The goal is to find the biaxial strain in the (001) plane at which the strain normal to the plane of Si3Sn (P-4m2) comes to -1.451 %, give or take 0.100 %. The tool for this is LDA, run in the unnamed plane-wave code. The calculations could be run only at -1.6, -0.8, +0.8 and +1.6 %.

We start at -0.8 %. The result is 0.682 %. The value stands too high at this point. Because a crystal that is stretched in a plane usually gets thinner across it, the right move is clear. The search goes to +0.8 %. There it finds -0.702 %. Drawing a straight line through the last two results points to about +1.67 %. The closest setting we can use is +1.6 %. It gives -1.413 %. This result is close enough to the target of -1.451 %. The search is over after three runs.